### On the choice of biaxial strain in the (0001) plane for a specified volume per atom in MgZnSiGeO6 (R3)

Calculations with rigid-ion Morse, carried out in LAMMPS 22 Jul 2025, are used to find the biaxial strain in the (0001) plane at which MgZnSiGeO6 (R3) has a volume per atom of 9.9 Å³, to within 0.1 Å³. At settings other than -3, -1.5, 0, +1.5 and +3 %, no runs could be done.

A first run is made at +1.5 %. It gives 9.7 Å³.

It is known that stretching a crystal usually gives it more volume. With the current value too low, the search therefore moves to +3 %, where the result is 9.9 Å³. With this value the tolerance is met, and the search is complete.